For AlAs (zinc blende), the thickness of a film with (110) faces is sought at which the band gap equals 1.19 eV to within 0.02 eV. The band gap is calculated with r2SCAN using GPAW. Only the settings 6, 10, 14.1 and 18.1 Å were available for the calculations.

The series began at 18.1 Å, with a result of 1.32 eV. Because the first run was made at the extreme setting and its result was too high, the search can proceed in one direction only. The run at 10 Å followed and gave 1.18 eV. The result agrees with the target of 1.19 eV within the tolerance, so no further runs are needed. The search took two runs.